We seek the strain along [001] under uniaxial stress for which the volume per atom of Al3AsP2 (Imm2) equals 21.34 Å³ within 0.01 Å³. The calculations are done with GFN1-xTB using tblite 0.8.0. The set of possible settings was limited to -2.25, -1.5, -0.75 and 0 %.

The starting point is -2.25 %. It gives 21.29 Å³. The value obtained so far is too low. Since stretching a crystal usually gives it more volume, the search moves to -0.75 %. This run gives 21.38 Å³. A linear estimate from the last two points puts the target near -1.42 %. We run at -1.5 %, the closest setting available. The result is 21.33 Å³. The search stops here. The setting -1.5 % yields 21.33 Å³, meeting the target after three runs.